**Selection from crystals of three elements on the basis of degree of spin polarisation near the Fermi level**

The aim was to find which of 9 crystals of three elements has a degree of spin polarisation near the Fermi level of 70 % to within 2 %. Candidates were calculated one after another with VASP at the RPBE level. The atomic positions and cell parameters had been optimized with PBEsol before these calculations were performed.

For each candidate, the mean atomic mass is already known and is given in the table below.

```json
[
  {"candidate": "Co3NiCu", "structure": "R3m", "mean atomic mass (u)": 59.8},
  {"candidate": "FeCo2Ni2", "structure": "C2/m", "mean atomic mass (u)": 58.2},
  {"candidate": "CrAlF5", "structure": "Immm", "mean atomic mass (u)": 24.9},
  {"candidate": "BaMnSb2", "structure": "I4/mmm", "mean atomic mass (u)": 108.9},
  {"candidate": "HfVS4", "structure": "P-4m2", "mean atomic mass (u)": 59.6},
  {"candidate": "SrCoO3", "structure": "cubic perovskite", "mean atomic mass (u)": 38.9},
  {"candidate": "HfFe2W", "structure": "P4/mmm", "mean atomic mass (u)": 118.5},
  {"candidate": "CrGaF5", "structure": "Immm", "mean atomic mass (u)": 31.0},
  {"candidate": "FeCo6Pt", "structure": "P4/mmm", "mean atomic mass (u)": 75.6}
]
```

Earlier results for crystals of three elements show that those with a higher mean atomic mass mostly have a lower degree of spin polarisation near the Fermi level. This trend was used to guide the choice of candidates.

Initially, BaMnSb2 was calculated, and its degree of spin polarisation near the Fermi level was found to be 4 %. The result lay below the target. Accordingly, a candidate with a lower mean atomic mass was selected, namely CrGaF5 (31.0 u), which gave 100 %. A straight line through the last two results put the target at a mean atomic mass of about 55.3 u. Of the candidates left, FeCo2Ni2 came nearest, at 58.2 u, and gave 71 %. A value of 71 % was found for FeCo2Ni2, which meets the target. The search thus required three runs.